Which of 10 crystals of four elements has a volume per atom of 21.54 Å³, within 0.90 Å³? The volume per atom is calculated with MACE-MPA-0 in MACE 0.3.16, one candidate at a time.

As a guide, the following table gives the mean atomic mass of each crystal, already known.

| candidate | structure | mean atomic mass (u) |
|---|---|---|
| Ti2SnN2O | I4mm | 43 |
| HfNbGe2O8 | I-4 | 45 |
| TaAl2N3O | Immm | 42 |
| KLiSn4Br10 | I422 | 82 |
| Sr2TiMnO6 | P4/mmm | 37 |
| Ba2ScTaO6 | Fm-3m | 60 |
| ZrHf2SiO8 | I-42m | 50 |
| AlGa2In3Sb6 | P31m | 103 |
| TaNbAg2O6 | R32 | 59 |
| YAl4GaN6 | Cm | 29 |

In crystals of four elements, as earlier calculations show, a higher mean atomic mass mostly coincides with a larger volume per atom. The search takes this tendency as its guide.

1. Beginning with Ti2SnN2O, the volume per atom is found to be 12.47 Å³.
2. The result falls short of the target, and the search turns to a higher mean atomic mass. The choice is Ba2ScTaO6, at 60 u, which yields 14.38 Å³.
3. With the value below the target, KLiSn4Br10 is chosen for its higher mean atomic mass of 82 u. Its result is 32.84 Å³.

The results gathered so far, read alongside the guiding rule, place the mean atomic mass of the sought crystal somewhere between 60 u and 82 u. No untested candidate sits within those bounds, and so the search ends here. The closest value came from Ba2ScTaO6, with 14.38 Å³.